The question is which of 12 crystals that contain aluminium reaches an effective hole mass of 1.97 mₑ, with a tolerance of 0.07 mₑ. Candidates are calculated individually with AM05 in SIESTA. The calculations use geometries relaxed earlier with PBEsol.

The minimum direct gap of each candidate is known from earlier calculations and is listed below.

```
candidate,minimum direct gap (eV)
AlGa6As4P3 (R3m),1.05
K4TaAlCl12 (R-3m),1.15
Al2BP3 (I-4m2),0.94
VAlC2 (R3m),1.46
LuAlGa2O6 (R3),3.29
AlGaO3 (C2/m),3.44
YScAl2N4 (Pmmm),0.59
LaAlO3 (P-3m1),2.74
BaHfAl2O6 (Imm2),3.80
LaAlSe3 (R-3c),0.70
BaAlGaH2O3 (P-62c),2.72
YAl2GaN4 (Cm),2.72
```

For crystals that contain aluminium, earlier results link a larger minimum direct gap with a larger effective hole mass in most cases. Candidates are picked on that basis.

Starting with BaAlGaH2O3, the result is 1.14 mₑ.

Below target. Next is AlGaO3, chosen for its larger minimum direct gap (3.44 eV), with the result 4.16 mₑ.

Joining the two most recent results by a straight line indicates a minimum direct gap of about 2.92 eV. Among those left, LaAlO3 (2.74 eV) lies nearest and gives 1.43 mₑ.

Since the value is below the target, a crystal with a larger minimum direct gap is chosen next. This is LuAlGa2O6 (3.29 eV), which gives 1.98 mₑ.

This crystal meets the target, which ends the search.